# Looking among crystals of space group R-3m for one with a given maximum zone-centre phonon frequency without LO shift

The aim is to find, among 12 crystals of space group R-3m, a crystal whose maximum zone-centre phonon frequency without LO shift is 517.20 cm⁻¹ to within 10.00 cm⁻¹. Each candidate is calculated in turn with PET-OMat-S using UPET. From earlier calculations, the bulk modulus of each candidate is already known:

```
candidate   bulk modulus (GPa)
Zr2FeAu3                138.58
CoMoSi4                 162.33
ZrTa2Nb2N5              282.26
Al4NiRhRu2              186.53
In2FeCu4W               131.67
Ta7Ni6                  201.42
ZrTi4N5                 262.62
Al7Pt                    84.25
CdFe2Co4Si              179.04
TaCr4C5                 227.09
Mn2GaTlCo4              138.03
Nb6MoN7                 265.60
```

Earlier results for crystals of space group R-3m show that those with a higher bulk modulus mostly have a higher maximum zone-centre phonon frequency without LO shift, which helps guide the choice of the next candidate.

Starting with In2FeCu4W, the calculation gives 198.87 cm⁻¹. The result is too low, so a crystal whose bulk modulus is higher comes next. That is ZrTa2Nb2N5 (282.26 GPa), which gives 520.34 cm⁻¹. This is the one we were after, which ends the search after two runs.